The task is to find a crystal among 13 crystals of four elements whose effective hole mass is 1.46 mₑ. A deviation of 0.08 mₑ is allowed. We calculate one candidate after another with PBEsol+U in VASP. These calculations start from structures relaxed with PBE. Earlier calculations give the minimum direct gap of every candidate. These values are listed below.

```
candidate	minimum direct gap (eV)
ZrHfGe2O8 (Pm)	1.74
TiSnPb2O6 (R3m)	2.56
Zn5CdSeS5 (P3m1)	1.29
Zn3Cd4Te6Se (R3m)	0.42
LaGa2BiO6 (R32)	2.38
BaSn2PbO6 (Amm2)	1.33
BaTi2SnO6 (P4mm)	2.60
MgZn2Cd3O6 (Cm)	0.42
Zn3Be2Te3Se2 (R3m)	0.89
LaSc2BiO6 (R32)	1.83
Ca2Zn3Te3Se2 (R3m)	0.62
Mg2Zn3Te3Se2 (R3m)	0.73
Lu2AlGaO6 (R3)	4.13
```

For crystals of four elements, earlier results link two properties. A larger minimum direct gap mostly comes with a larger effective hole mass. We pick candidates with this in mind. ZrHfGe2O8 is calculated first. Its effective hole mass is 1.78 mₑ. Too high. We move to a smaller minimum direct gap and choose BaSn2PbO6 (1.33 eV). The result is 1.53 mₑ. The tolerance is met. We have found the crystal we were looking for.